We search for the share of W replaced by Nb that brings the volume per atom of W2SeS3 (P3m1) to 18.61 Å³, with a tolerance of 0.07 Å³. Each run uses PBE+D3(BJ) in the unnamed plane-wave code. Only the settings 0, 25, 50, 75 and 100 % are available for runs.

The first run, at 100 %, gives 19.41 Å³. The first result, taken at an end of the range, was too high. This leaves only one direction open. Running with 50 % gives 18.62 Å³. This falls within the tolerance. The search is complete after two runs.